At what biaxial strain in the (010) plane does Cr2MoSi6 (C222) have a density of 5.588 g/cm³, within 0.008 g/cm³? MACE-MPA-0+D3(BJ) runs in MACE are used to find out. The available settings are -0.5, 0, +0.5 and +1 %, and nothing in between can be run.

A first calculation at 0 % returns 5.568 g/cm³. Because stretching a crystal usually lowers its density, a value that is too low calls for a move toward −0.5 %. There the result is 5.607 g/cm³. No setting hits the target. −0.5 % and 0 % are neighbours, and 5.588 g/cm³ lies between their results, but neither result is within the tolerance. Closest is −0.5 %, with 5.607 g/cm³. A straight line between the two reaches 5.588 g/cm³ at about −0.26 %.